Which of 10 crystals of two elements has a minimum direct gap of 8.891 eV, within 0.200 eV? We calculated the minimum direct gap one candidate at a time with r2SCAN0 in VASP 6.6.1. We took structures that had already been relaxed with PBEsol.

Below, each candidate is shown with its known mean atomic mass.

```
candidate,structure,mean atomic mass (u)
ZrO2,P4_2/nmc,41
HfO2,fluorite,70
SiO2,P4_2/mnm,20
Cr2O3,R-3c,30
KBr,rock salt,60
AlAs,wurtzite,51
CeO2,fluorite,57
ZrSe2,P4_2/nmc,83
MgF2,P3_121,21
Mg3Sb2,P-3m1,63
```

Among crystals of two elements, a higher mean atomic mass has mostly gone with a smaller minimum direct gap in earlier results, and this guides which candidate to try.

1. A first calculation for HfO2 yields a minimum direct gap of 6.566 eV.
2. Too low, so a lower mean atomic mass was needed next. AlAs, with a mean atomic mass of 51 u, yields 3.487 eV.
3. With AlAs the value moved the wrong way, so the mean atomic mass is not the only factor at work, and we carried on with the remaining candidates. Since the result is too low, we chose SiO2, whose mean atomic mass is lower at 20 u, and obtained 8.886 eV.

The result falls within the tolerance, so this is the crystal the search was looking for.